# The minimum direct gap of AlAs (zinc blende) as a function of shear strain between [001] and [110]

For AlAs (zinc blende), the shear strain between [001] and [110] is sought at which the minimum direct gap equals 2.45 eV to within 0.01 eV. The calculations employ MS2 and were run in GPAW. It should be noted that results can be obtained only at 0, +1.5, +3 and +4.5 %.

The initial run was made at +1.5 % and produced 2.66 eV. The value exceeds the target, but from one run it cannot be told which way to go. A second calculation at 0 % was carried out for this reason and yielded 2.73 eV.

The last step went in the wrong direction, so the next run was made on the other side, at +3 %. It gave 2.56 eV. On a straight-line estimate through the last two results, the target lies at about +4.9 %. The next run was therefore made at +4.5 %, the nearest possible setting, and gave 2.46 eV. This value agrees with the target of 2.45 eV within the tolerance, and the search ends here.